Search over biaxial strain in the (0001) plane for a target in-plane stress of W2Mo2Se5S3 (P3m1)

The aim was to find the biaxial strain in the (0001) plane at which the in-plane stress of W2Mo2Se5S3 (P3m1) reached -1.835 GPa, within 0.400 GPa. This was answered with PBE+D3(BJ) calculations in GPAW 26.7.0. The set of settings was fixed in advance at -1.5, -0.75, +0.75 and +1.5 %, so runs could be made at these values only.

A first run at +1.5 % gave 3.606 GPa. The next setting, -0.75 %, was chosen on the side indicated by the fact that more stretching needs more tensile stress, as the value so far was too high. It gave -1.885 GPa. With this the target was reached within the tolerance. The search took two runs in total.